### Tuning the volume per atom of WC (P-6m2) by varying the isotropic strain

Using the unnamed code with PBE, we search for the isotropic strain at which the volume per atom of WC (P-6m2) equals 10.9 Å³ within 0.1 Å³. Calculations can only be run at the following settings: 0, +1.07, +2.21 and +3.26 %.

We start at 0 %, which gives 10.5 Å³.

Our value is too low. It is known that a stretched lattice has more volume per atom, so the search continues with +1.07 %. This gives 10.9 Å³. This result is close enough to the target, so no further runs are needed.